### A target Young's modulus among crystals of space group P4/nmm

The runs below search 10 crystals of space group P4/nmm for one with a Young's modulus of 186.02 GPa, within 8.00 GPa. Candidates are taken in turn, and each is calculated with SevenNet-0 in SevenNet. Earlier calculations supply the formation energy of the candidates, and the table below gathers these values.

| candidate | formation energy (eV/atom) |
|---|---|
| CoSiGe | -0.329 |
| ZrHfN2 | -1.750 |
| ZrMoN2 | -0.943 |
| NbWC | -0.394 |
| BaSrHfTiO6 | -3.266 |
| ZrCoBC | -0.637 |
| ScInN2 | -0.829 |
| CaTiBePb2 | 0.003 |
| PrAl2Ag2 | -0.355 |
| InAuBi | -0.143 |

Earlier results for crystals of space group P4/nmm show that those with a higher formation energy mostly have a lower Young's modulus, and this guided the choice of candidates.

A first calculation, for ScInN2, returns 234.78 GPa. Since the value lies above the target, the search moves to a higher formation energy and takes PrAl2Ag2 (-0.355 eV/atom), which yields 39.70 GPa. From a straight line through the previous two points, the target should correspond to a formation energy of about -0.711 eV/atom. The candidate nearest to this is ZrCoBC, with -0.637 eV/atom, which gives 186.01 GPa. This crystal is therefore the one the search was looking for, found after three runs.